# Finding the thickness of a film with (010) faces that gives FeCo (Cmmm) the wanted mean nearest-neighbour distance

The task was to determine the thickness of a film with (010) faces that brings the mean nearest-neighbour distance of FeCo (Cmmm) to 2.428 Å within 0.002 Å. I used PET-OMat-S in UPET for this. As it stands, we can compute results at 4, 8.1, 12.1 and 16.2 Å and at no other settings.

The first run, at 8.1 Å, gave 2.417 Å. This value is too low. As one run does not show which way to go, I tried 12.1 Å next, which gave 2.429 Å. The target is therefore reached at 12.1 Å, where the value is 2.429 Å. This required two runs.